# Finding the biaxial strain in the (0001) plane that gives MgZn2O3 (P3m1) the mean nearest-neighbour distance we want

Our task is to find the biaxial strain in the (0001) plane at which MgZn2O3 (P3m1) has a mean nearest-neighbour distance of 1.984 Å, within 0.001 Å. We shall do this by running PBEsol calculations in VASP 6.6.1. Runs are possible at -0.75, 0, +0.75 and +1.5 %, and at no other settings in between or beyond these.

Starting at 0 %, we obtain 1.973 Å. With the value currently too low, we can use the fact that stretching a crystal usually moves its atoms apart. This points us to +1.5 %, which gives 1.984 Å. The result is close enough to the target value of 1.984 Å, so no further runs are needed.